## Dependence of the mean nearest-neighbour distance of CaSiO3 (cubic perovskite) on pressure

The aim is to find the pressure at which the mean nearest-neighbour distance of CaSiO3 (cubic perovskite) reaches 1.949 Å, within 0.001 Å. Calculations with rigid-ion Morse in LAMMPS 22 Jul 2025 are used to answer this. Runs can be carried out at 0, 3, 6 and 9 GPa, and at no other settings.

Starting at 0 GPa, the calculation returns 1.972 Å. Given that pressure usually brings the atoms closer together, and that the present value is too high, the setting 6 GPa follows. Its result is 1.956 Å. A linear estimate based on the last two results gives about 8.6 GPa. At 9 GPa, the nearest available setting, the value is 1.949 Å. That value is acceptable, and the search is complete.